# Target ionisation energy: candidates among films that contain tin

We search 14 films that contain tin for an ionisation energy of 8.2 eV, allowing 0.1 eV. The ionisation energy of each candidate is computed separately with r2SCAN in VASP.

For each candidate, the mean nearest-neighbour distance is known from earlier calculations and is shown below.

| candidate | crystal structure | film | mean nearest-neighbour distance (Å) |
|---|---|---|---|
| GeSnO4(001) | I4_1/a | 8.0 Å | 1.83 |
| GeSnN2(010) | Ima2 | 3.8 Å | 1.86 |
| Ge3Sn2Te4Se(11-20) | R3m | 4.3 Å | 2.75 |
| GeSn2Te2Se(11-20) | P3m1 | 8.5 Å | 2.77 |
| ZnSn2O3(100) | C2/m | 8.9 Å | 2.04 |
| YAuSn(110) | half-Heusler | 4.7 Å | 2.79 |
| GeSn2N4(010) | P2_1/m | 8.3 Å | 1.90 |
| KSn2AsBr2(11-20) | P-6m2 | 6.3 Å | 2.93 |
| HfSnO4(100) | Cmmm | 13.4 Å | 2.02 |
| SnPb2Te2Se(11-20) | P-3m1 | 8.9 Å | 2.92 |
| MgSnAs2(110) | I-42d | 8.6 Å | 2.58 |
| Ge3Sn2C(11-20) | P3m1 | 7.9 Å | 2.28 |
| Sn3TeSe2(11-20) | P-3m1 | 4.4 Å | 2.78 |
| Si2GeSnC2(11-20) | P3m1 | 3.5 Å | 1.93 |

The choice is guided by earlier results for films that contain tin: where the mean nearest-neighbour distance is larger, the ionisation energy is mostly lower. The first result, for HfSnO4(100), is 7.8 eV. This is too low, so the next candidate has a smaller mean nearest-neighbour distance: GeSnN2(010), with 1.86 Å. It gives 5.1 eV. Contrary to the rule of thumb, the result for GeSnN2(010) is further from the target. So the mean nearest-neighbour distance does not fully determine the outcome. The search goes on. To raise the value, the next candidate has a smaller mean nearest-neighbour distance. This is GeSnO4(001) at 1.83 Å, giving 8.2 eV. This is within the tolerance, so this crystal is the one sought.